**What biaxial strain in the (001) plane gives WO3 (ReO3 type) the volume per atom we are after**

The question was at which biaxial strain in the (001) plane the volume per atom of WO3 (ReO3 type) reaches 14.54 Å³, to within 0.04 Å³. I've tried to answer it with PBE calculations in GPAW 26.7.0. I should mention that I'm limited to 0, +1, +2 and +3 %, and runs at any other setting aren't possible.

A first calculation at 0 % came out at 14.02 Å³. So far the value had come out too low. As stretching a crystal usually gives it more volume, the sensible next step was +2 %, and that run gave 14.55 Å³. That falls within the tolerance, so no further runs were needed. Interpolating between the runs, exactly 14.54 Å³ would be reached at about +1.96 %.